I searched 16 crystals that contain lithium for a band gap of 2.18 eV, allowing 0.20 eV. The calculations were made with PBE in GPAW, one candidate after another. The structures were not relaxed in these calculations but had been relaxed with PBEsol before. The table below lists the mean atomic mass of each candidate, which was known beforehand:

```json
[
  {"candidate": "Li2TaNbS6", "structure": "R3", "mean atomic mass (u)": 48.0},
  {"candidate": "LiAl7", "structure": "P-6m2", "mean atomic mass (u)": 24.5},
  {"candidate": "Li4H4SeSO10", "structure": "P1", "mean atomic mass (u)": 15.1},
  {"candidate": "Li2Pt", "structure": "P6/mmm", "mean atomic mass (u)": 69.7},
  {"candidate": "Li2WSnO6", "structure": "P4/m", "mean atomic mass (u)": 41.2},
  {"candidate": "Li8TiO6", "structure": "R-3", "mean atomic mass (u)": 13.3},
  {"candidate": "Li2BeSiO4", "structure": "Pc", "mean atomic mass (u)": 14.4},
  {"candidate": "LiLaW2S8", "structure": "I-4", "mean atomic mass (u)": 64.2},
  {"candidate": "LiMg", "structure": "CsCl type", "mean atomic mass (u)": 15.6},
  {"candidate": "Li2HfO3", "structure": "C2/c", "mean atomic mass (u)": 40.1},
  {"candidate": "LiPdPt3", "structure": "P2_1/m", "mean atomic mass (u)": 139.7},
  {"candidate": "LiMnBe3Au3", "structure": "R3", "mean atomic mass (u)": 85.0},
  {"candidate": "Li3WCl6", "structure": "Fm-3m", "mean atomic mass (u)": 41.7},
  {"candidate": "RbLiH2O2", "structure": "Pm", "mean atomic mass (u)": 21.1},
  {"candidate": "LiRhPb4", "structure": "I422", "mean atomic mass (u)": 156.4},
  {"candidate": "Li4Cd2SiGeO8", "structure": "Pm", "mean atomic mass (u)": 30.1}
]
```

To choose the next candidate, I relied on earlier results for crystals that contain lithium: those with a higher mean atomic mass mostly show a smaller band gap.

Starting with LiMnBe3Au3, I obtained a band gap of 0.00 eV.

This value is too low. A lower mean atomic mass was called for, so I chose Li2HfO3, at 40.1 u, which gave 4.43 eV.

Joining the last two results by a straight line suggests a mean atomic mass of about 62.9 u. I took LiLaW2S8 (64.2 u), the nearest of those left, and obtained 0.90 eV.

A straight line through the last two results puts the target at a mean atomic mass of about 55.5 u. Of the candidates left, Li2TaNbS6 comes nearest, at 48.0 u, and it gave 0.59 eV.

Against the rule of thumb, Li2TaNbS6 took the value away from the target, which shows that the mean atomic mass is not all that counts. The search continued from there. To bring the value up, the next crystal needed a lower mean atomic mass. I took Li2WSnO6, with 41.2 u, and the result was 2.08 eV.

The search can stop here, as this crystal matches the target value, 2.18 eV.